# Selecting one of the crystals of three elements by its maximum zone-centre phonon frequency without LO shift

Target: a maximum zone-centre phonon frequency without LO shift of 342.17 cm⁻¹ ± 20.00 cm⁻¹. Candidates: 15 crystals of three elements. Method: PET-MAD-S 1.6, UPET 0.3.1, one candidate per run.

Earlier calculations give the following values of mean nearest-neighbour distance for the candidates.

<table>
<tr><th>candidate</th><th>mean nearest-neighbour distance (Å)</th></tr>
<tr><td>Ca3SbCl3 (Pm-3m)</td><td>2.972</td></tr>
<tr><td>Hf4NbN5 (I4/mmm)</td><td>2.228</td></tr>
<tr><td>Na2SnAs2 (Ibam)</td><td>2.744</td></tr>
<tr><td>Ti2SiN (P6_3/mmc)</td><td>2.231</td></tr>
<tr><td>TiAl2Mo (P3m1)</td><td>2.759</td></tr>
<tr><td>Li3In2Bi2 (C2/m)</td><td>2.862</td></tr>
<tr><td>MgCO3 (R-3c)</td><td>1.447</td></tr>
<tr><td>TaNb5Bi6 (Cm)</td><td>2.871</td></tr>
<tr><td>Ta2Si3Ge (Amm2)</td><td>2.673</td></tr>
<tr><td>CdZnS2 (P-4m2)</td><td>2.397</td></tr>
<tr><td>Sc3CdC (Pm-3m)</td><td>2.451</td></tr>
<tr><td>ZrPdSi2 (Pmc2_1)</td><td>2.562</td></tr>
<tr><td>Mg10AlTl (C2)</td><td>3.096</td></tr>
<tr><td>Sr2BiH (P4/mmm)</td><td>2.845</td></tr>
<tr><td>PtRu2W (Heusler)</td><td>2.670</td></tr>
</table>

Earlier work on crystals of three elements shows that a larger mean nearest-neighbour distance is mostly found together with a lower maximum zone-centre phonon frequency without LO shift, and this is used to direct the search. The first candidate is Ta2Si3Ge, and its maximum zone-centre phonon frequency without LO shift comes out at 303.66 cm⁻¹. Since the value lies below the target, PtRu2W is chosen for its smaller mean nearest-neighbour distance of 2.670 Å. Its result is 161.39 cm⁻¹. Against the rule of thumb, PtRu2W lies further from the target than before. The mean nearest-neighbour distance evidently does not decide the matter alone, and the search goes on. Since the value lies below the target, Sc3CdC is chosen for its smaller mean nearest-neighbour distance of 2.451 Å. Its result is 461.32 cm⁻¹. Linear estimate from the last two results: a mean nearest-neighbour distance of about 2.538 Å. The closest candidate left is ZrPdSi2, at 2.562 Å, which gives 343.98 cm⁻¹. The result matches the target of 342.17 cm⁻¹, so this crystal is the one looked for, found after four runs.